Finding the strain along [1-100] under uniaxial stress that gives Hf2AgIrSn2 (R3m) a chosen volume per atom

In this search, the setting that changes is the strain along [1-100] under uniaxial stress, and the goal is a volume per atom of 20.709 Å³ for Hf2AgIrSn2 (R3m), within 0.010 Å³. All runs use LDA in VASP. Only the following settings can be computed: -1.6, -0.8, 0, +0.8 and +1.6 %.

The search opens at 0 %, with a result of 20.749 Å³. The value so far is too high. Since stretching a crystal usually gives it more volume, the next setting to try is -1.6 %, on the side this points to. It gives 20.619 Å³. Drawing a straight line through the two most recent results points to about -0.49 %. We take the closest setting, -0.8 %, and get 20.683 Å³. The target of 20.709 Å³ falls in the gap between two neighbouring settings, -0.8 % and 0 %. Both results stay outside the tolerance, so no setting qualifies. The best available is -0.8 %, giving 20.683 Å³, while a straight-line estimate between the two points to about -0.48 %.